# Picking a crystal by its shear modulus from crystals of space group I4mm

Our task is to find, among 13 crystals of space group I4mm, a crystal whose shear modulus is 36.60 GPa, within 6.00 GPa. We use PET-MAD-S 1.6 in UPET 0.3.1 and calculate one candidate after another. From earlier calculations we already know the volume per atom of each candidate. Here they are:

```
candidate     volume per atom (Å³)
TiW2Si5Ge                   13.761
TiTaNbC3                    10.880
Zr3HfIn4N8                  12.414
HfTiNbN3                    10.806
AlGaInSb3                   26.922
Ba2SrSc2S6                  27.249
HfTi2CN2                    10.576
Ti3W2MoSi3                  14.979
Cs4Ca4SbAs2P                38.170
SnP                         22.367
Ti3Cu4W                     13.962
LaAl3Pd                     20.369
KNa3Ga6                     24.189
```

Earlier results tell us something useful about crystals of space group I4mm: when the volume per atom is larger, the shear modulus is mostly lower. This guides which candidate we pick.

The first candidate is Zr3HfIn4N8, which gives 121.35 GPa.

The value is above the target. We move to a larger volume per atom and pick KNa3Ga6, with 24.189 Å³, which gives 14.87 GPa.

With a straight line through the last two results, the target should be at a volume per atom of about 21.786 Å³. Nearest to that among the rest is SnP, at 22.367 Å³, which gives 37.63 GPa.

This is the one we were after, with the target of 36.60 GPa met, and the search ends after three runs.